The goal: among 8 crystals with the zinc-blende structure, find a density of 7.4 g/cm³. Within 0.3 g/cm³ is fine. The density comes from PBE, run in CP2K, candidate by candidate. For each candidate we already know the mean atomic mass. Here it is:

| candidate | mean atomic mass (u) |
|---|---|
| TaC | 96 |
| WN | 99 |
| ZnO | 41 |
| CoN | 36 |
| MgO | 20 |
| CdO | 64 |
| BAs | 43 |
| ZrN | 53 |

Earlier results on crystals with the zinc-blende structure tell us something. Mean atomic masses and densities mostly rise together there. A higher mean atomic mass points to a higher density. That guides the search.

1. For ZrN, the density is 5.7 g/cm³. That's our starting point.
2. Below target. Next is CdO, whose mean atomic mass is higher, at 64 u. We get 6.2 g/cm³.
3. A linear estimate from the last two results says: mean atomic mass near 90 u. The nearest candidate left is TaC, with 96 u. Result: 11.5 g/cm³.

Here is where the search stands after three runs. Going by the results and the rule that guided us, the crystal we want should have a mean atomic mass between 64 u and 96 u. No candidate left to try sits in that window. The closest result was for CdO, with 6.2 g/cm³.